The target was a band gap of 1.850 eV, within 0.060 eV, among 11 crystals that contain silver. Calculations used PBE in the unnamed code, one candidate at a time. The formation energy of each candidate was known from earlier calculations and is listed below.

| candidate | structure | formation energy (eV/atom) |
|---|---|---|
| Ag4PbSb2 | R-3m | 0.03 |
| Ni2AgSn | Heusler | -0.04 |
| TaAgS3 | R3c | -0.55 |
| In2Ag | I4/mcm | -0.03 |
| CuAg3I4 | R-3m | -0.20 |
| Li4Ag4SO3 | Imm2 | -0.90 |
| Mg12In2CdAg | I4/mmm | -0.08 |
| Mg2InAgSe4 | Cm | -0.82 |
| NbAg3Se4 | P-43m | -0.45 |
| LaTi2AgO6 | P4/mmm | -2.71 |
| KAgO | R3m | -0.44 |

The choice of candidates followed a trend seen in earlier results for crystals that contain silver: where the formation energy was higher, the band gap was mostly smaller.

1. For KAgO, the first candidate, the result was 0.000 eV.
2. Below target, so the search moved to a lower formation energy: LaTi2AgO6 (-2.71 eV/atom) gave 1.852 eV.

With this result inside the tolerance, the crystal was identified and no further candidates were examined. The search used two runs.